Searching crystals that contain carbon for a chosen formation energy

Using r2SCAN+rVV10 in the unnamed code, we search 12 crystals that contain carbon for one with a formation energy of 0.544 eV/atom, allowing a deviation of 0.080 eV/atom. Candidates are calculated one at a time.

The table below collects the volume per atom of the candidates, taken from earlier calculations.

| candidate | structure | volume per atom (Å³) |
|---|---|---|
| GeSn6C5 | P3m1 | 17.7 |
| Li4ZrCO6 | C2 | 10.7 |
| NbSi2C3 | P3m1 | 10.9 |
| Se2C | Pbcn | 29.0 |
| MgCN2 | P6_3/mmc | 10.7 |
| Ta8Nb2C5 | C2/m | 13.8 |
| NiC6 | P6/mmm | 8.2 |
| Ga2CCl2 | P-3m1 | 15.8 |
| GeSn4C3 | R3m | 18.6 |
| NbSi6C7 | R3m | 10.9 |
| Ge2CO6 | C222 | 12.9 |
| Nb2Si3C5 | Imm2 | 11.8 |

In earlier results for crystals that contain carbon, the volume per atom and the formation energy mostly rise together, so a larger volume per atom points to a higher formation energy. This guides the choice.

1. First, we calculate GeSn4C3. The result is 0.715 eV/atom.
2. The value lies above the target. We therefore choose a crystal with a smaller volume per atom, namely GeSn6C5 (17.7 Å³), which gives 0.712 eV/atom.
3. That is too high. Moving to a smaller volume per atom, we take Ta8Nb2C5, whose volume per atom is 13.8 Å³. Its result is -0.711 eV/atom.
4. The linear estimate from the last two results is a volume per atom of about 17.2 Å³. The closest remaining candidate is Ga2CCl2, with 15.8 Å³, and it yields -0.364 eV/atom.

After four runs, the search ends without a match. From the results so far and the rule that guided the search, the crystal we are looking for should have a volume per atom between 15.8 Å³ and 17.7 Å³. However, none of the untried candidates falls in that range. The closest result was that of GeSn6C5, at 0.712 eV/atom.